## Steering the volume per atom of Zr3Ag (Cu3Au type) with the biaxial strain in the (001) plane

Which biaxial strain in the (001) plane puts the volume per atom of Zr3Ag (Cu3Au type) at 21.588 Å³, allowing 0.020 Å³ either way? Runs with revPBE in GPAW provide the answer. Runs were possible at a fixed set of values, namely -1.5, -1, -0.5 and 0 %.

We start at 0 %. The result is 21.718 Å³. The value stands too high at this point. Because stretching a crystal usually gives it more volume, the right move is clear. The search goes to -1 %. There it finds 21.556 Å³.

Between -1 % and 0 %, the value crosses the target. The next step is -0.5 %, within that interval. It returns 21.638 Å³. Here the search comes up empty. The target of 21.588 Å³ falls between the results of the neighbouring settings -1 % and -0.5 %. Neither one is close enough. -1 % comes nearest, with 21.556 Å³. Interpolating in a straight line suggests the target would be reached at about -0.80 %.